Runs with PBEsol in VASP are used to find the biaxial strain in the (010) plane that brings the band gap of Na2SiO3 (Cmc2_1) to 3.992 eV, within 0.010 eV. Calculations are available only at -2.4, -1.2, 0, +1.2 and +2.4 %.

Starting at 0 %, the value is 3.888 eV. Too low, but a single run gives no direction. A second run at -2.4 % gives 3.996 eV. The search therefore ends, since the result is within the tolerance. By interpolation, the value 3.992 eV itself lies at about -2.31 %.